### Screening of crystals of space group P3m1 that contain carbon by formation energy

This search looked among 11 crystals of space group P3m1 that contain carbon for one with a formation energy of 0.2440 eV/atom, within 0.0500 eV/atom, calculating one candidate after another with PBEsol in GPAW 26.7.0.

For each candidate the volume per atom was known from earlier calculations, as listed in the following table.

| candidate | volume per atom (Å³) |
|---|---|
| HfSi5C6 | 11.2 |
| Si5Ge3C4 | 14.2 |
| TaMo2SiC4 | 12.3 |
| V2Si3C5 | 10.8 |
| Zr2Si3C5 | 12.6 |
| Nb2Mo2P3C | 13.7 |
| Si5Pb3C4 | 17.0 |
| Si5Sn3C4 | 16.0 |
| HfTaVC3 | 10.7 |
| Si3SnC4 | 11.7 |
| TaSi2SnC2 | 14.2 |

Earlier results for crystals of space group P3m1 that contain carbon showed that those with a larger volume per atom mostly had a higher formation energy. This guided the choice of candidates.

Si3SnC4 came first and gave a formation energy of 0.1240 eV/atom. Being too low, the result pointed to a larger volume per atom. Zr2Si3C5 (12.6 Å³) was calculated next and gave −0.0532 eV/atom. With Zr2Si3C5, the result moved away from the target despite its volume per atom. The rule of thumb did not hold here, and the search went on. Being too low, the result pointed to a larger volume per atom. TaSi2SnC2 (14.2 Å³) was calculated next and gave 0.2116 eV/atom. That result was within the tolerance, and the search among the crystals ended with this one.